This section searches 13 films that contain aluminium for an ionisation energy of 6.082 eV within 0.050 eV, calculating one candidate after another with r2SCAN in the unnamed code.

Values of band gap for the candidates, from earlier calculations:

\begin{tabular}{lrrr}
\hline
candidate & crystal structure & film & band gap (eV) \\
\hline
Al4GaSb5(11-20) & R3m & 8.7 Å & 0.999 \\
Al2GaIn2As5(11-20) & R3m & 6.2 Å & 0.719 \\
Al2In2PN3(010) & Cm & 8.8 Å & 1.220 \\
AlInCu2O4(11-20) & P-3m1 & 7.8 Å & 0.530 \\
AlGa2As3(100) & Imm2 & 6.0 Å & 0.576 \\
Al2CuAgTe4(100) & I-42m & 9.1 Å & 0.982 \\
MgAlInO4(11-20) & R3m & 6.6 Å & 2.444 \\
Al2Ga3Sb4As(100) & Imm2 & 8.6 Å & 0.765 \\
LiAlO2(11-20) & R-3m & 11.2 Å & 4.273 \\
AlGa3As2P2(010) & Cm & 5.9 Å & 0.647 \\
ZnAlNO(100) & Pca2\_1 & 8.2 Å & 2.236 \\
AlAgO2(10-10) & P6\_3/mmc & 5.0 Å & 1.573 \\
Al2GaInSbAs3(010) & Cm & 10.4 Å & 1.093 \\
\hline
\end{tabular}

In earlier results for films that contain aluminium, the ionisation energy mostly rises with the band gap: a larger band gap goes with a higher ionisation energy. The candidates are chosen accordingly.

1. The first candidate is Al2Ga3Sb4As(100), with an ionisation energy of 4.915 eV.
2. Too low. Next: LiAlO2(11-20), with a larger band gap (4.273 eV). Result: 6.068 eV.

This crystal is the one sought, and the search ends after two runs.